To find which of 11 crystals that contain hafnium had a maximum zone-centre phonon frequency without LO shift of 603 cm⁻¹ (tolerance 20 cm⁻¹), I calculated the maximum zone-centre phonon frequency without LO shift candidate by candidate using VASP with PBE+D3(BJ).

The table below lists the mean nearest-neighbour distance of each candidate, taken from earlier calculations.

```
candidate   structure  mean nearest-neighbour distance (Å)
ZrHfTe2Se2       P2/m                               2.7409
HfSnSe2S2          Pm                               2.5886
HfSeS            P2/m                               2.5799
HfBrN            Pmmn                               2.3264
HfSn3Se6S2       P3m1                               2.6680
Hf2BrN2Cl        Pmm2                               2.3020
HfZnAl2O6       P-3m1                               1.8921
HfS2        CdI2 type                               2.5358
HfTaSe4          P2/m                               2.6131
ZrHfSe2S2          Pm                               2.5785
HfPtSe4         P-3m1                               2.5915
```

For crystals that contain hafnium, a larger mean nearest-neighbour distance had mostly gone with a lower maximum zone-centre phonon frequency without LO shift in earlier results. I chose candidates with that in mind.

My first pick was HfS2, with a result of 333 cm⁻¹. The result fell short, so the next pick was Hf2BrN2Cl, which has a smaller mean nearest-neighbour distance (2.3020 Å). That gave 680 cm⁻¹. A linear estimate from the previous two results put the target at a mean nearest-neighbour distance near 2.3539 Å. Next was HfBrN, whose mean nearest-neighbour distance of 2.3264 Å was the closest left, and it came out at 679 cm⁻¹. No untried candidate had a mean nearest-neighbour distance between 2.3264 Å and 2.5358 Å, which is where the results and the search rule placed the crystal we were after. I closed the search at that point. The closest value came from HfBrN, at 679 cm⁻¹.